# A search among crystals of two elements for a chosen maximum zone-centre phonon frequency without LO shift

Goal: a maximum zone-centre phonon frequency without LO shift of 880.2 cm⁻¹, to within 10.0 cm⁻¹. The candidates are 11 crystals of two elements. RPBE calculations in GPAW 26.7.0 are run for one at a time.

We already have the mean atomic mass for all candidates:

```
candidate	structure	mean atomic mass (u)
GaNi	CsCl type	64.21
AuPd3	Cu3Au type	129.06
MgF2	fluorite	20.77
SiGe	zinc blende	50.36
GaSb	zinc blende	95.74
InN	rock salt	64.41
CdTe	wurtzite	120.00
SiC	P6_3mc	20.05
Pd3Sn	Cu3Au type	109.49
InN	wurtzite	64.41
ScN	rock salt	29.48
```

Among crystals of two elements, a higher mean atomic mass mostly goes with a lower maximum zone-centre phonon frequency without LO shift. Earlier results show this. We use it to pick the next candidate.

The search begins with InN (rock salt). It gives 236.5 cm⁻¹. That is too low. So a crystal with a lower mean atomic mass comes next: SiC, whose mean atomic mass is 20.05 u. It gives 885.2 cm⁻¹. That is close enough to 880.2 cm⁻¹. The search ends after two runs.